**Finding the share of S replaced by Te that gives Zn2SeS (P-4m2) a chosen lattice parameter b**

The question now is at which share of S replaced by Te the lattice parameter b of Zn2SeS (P-4m2) reaches 5.871 Å, to within 0.020 Å. I answer it with Stillinger-Weber calculations in LAMMPS. Keep in mind that the only settings I am able to compute are 0, 33.3, 66.7 and 100 %.

My first calculation is at 33.3 %. It gives 5.664 Å.

So far the result is too low, but one point alone does not show the direction. At 0 % I obtain 5.541 Å.

From a straight line through the two latest points I estimate about 89 %. So I run at 100 %, the nearest setting available, and find 5.873 Å.

That is within the tolerance, so I stop here.